Looking among crystals of space group P-62m for a set elastic constant C33

Which of 10 crystals of space group P-62m has an elastic constant C33 of 128.5 GPa, to within 10.0 GPa? The elastic constant C33 is calculated with PET-OMAD-S in UPET, one candidate at a time.

Earlier calculations give the volume per atom of each candidate, as listed below.

| candidate | volume per atom (Å³) |
|---|---|
| Ta6Si2B | 15.1 |
| HfMoSi | 16.1 |
| TaNb5N6 | 10.4 |
| Ti6Ga2B | 14.9 |
| Mg4PBr5 | 27.9 |
| BaCl2 | 28.2 |
| YAgSn | 22.7 |
| CaInGe | 23.9 |
| BaI2 | 40.2 |
| Pt6Si2Sn | 15.4 |

Earlier results suggest a rule for crystals of space group P-62m. Those with a larger volume per atom mostly show a lower elastic constant C33, and the next candidate is picked accordingly. TaNb5N6 is calculated first and gives 535.7 GPa. Since the value is too high, BaCl2 is chosen for its larger volume per atom of 28.2 Å³. Its result is 53.0 GPa. On a linear estimate the target needs a volume per atom of about 25.4 Å³. Among the remaining candidates, CaInGe is closest at 23.9 Å³. Its result is 72.1 GPa. Since the value is too low, YAgSn is chosen for its smaller volume per atom of 22.7 Å³. Its result is 126.3 GPa. This is the crystal in question, and the search ends.